## Choosing among films with (001) faces to match a set ionisation energy

The question here is which of 11 films with (001) faces has an ionisation energy of 7.0 eV, to within 0.1 eV. We calculate the ionisation energy for one candidate at a time with r2SCAN in VASP 6.6.1. For the structures, we used geometries relaxed with PBE. Earlier calculations provide the band gap for every candidate, shown here.

| candidate | crystal structure | film | band gap (eV) |
|---|---|---|---|
| SnO2(001) | rutile | 6.5 Å | 1.139 |
| Sc2InN3(001) | – | 14 Å, In at the surface | 0.584 |
| Ge(001) | P4_32_12 | 5.4 Å, H-capped | 2.059 |
| Si5Se2O8(001) | – | 9 Å, Se at the surface | 2.833 |
| AgCl(001) | rock salt | 16.8 Å | 1.530 |
| Al4GeO8(001) | C2/m | 15.2 Å | 2.472 |
| MgGeO3(001) | C2/m | 11.9 Å | 3.150 |
| SiGeO4(001) | P2_1/c | 4.7 Å | 4.756 |
| TiWO4(001) | P2_1/c | 9.9 Å | 0.416 |
| PtSiS(001) | P2_13 | 11.7 Å | 0.729 |
| Si3Ge(001) | C2/m | 20.0 Å, H-capped | 1.000 |

Earlier results for films with (001) faces show that those with a larger band gap mostly have a higher ionisation energy, which guides the choice.

A first calculation, for SiGeO4(001), yields an ionisation energy of 8.5 eV. The result is too high. Choosing a smaller band gap, we take MgGeO3(001), whose band gap is 3.150 eV, and get 7.5 eV. The linear estimate from the last two results is a band gap of about 2.347 eV. The closest remaining candidate is Al4GeO8(001), at 2.472 eV, which gives 6.9 eV. This crystal is the one sought, which ends the search after three runs.